We used the unnamed code with PBEsol+SOC to work out which biaxial strain in the (0001) plane gave GeSnSe2 (R-3m) a mean nearest-neighbour distance of 2.832 Å, allowing 0.001 Å either way. Only the settings -1, -0.5, 0, +0.5 and +1 % are admissible for the calculations.

The first run, at 0 %, gave 2.843 Å.

At this point the value was too high. We knew that stretching a crystal usually moves its atoms apart, so we moved to −1 %, which gave 2.832 Å.

This was close enough to 2.832 Å, so no further runs were needed.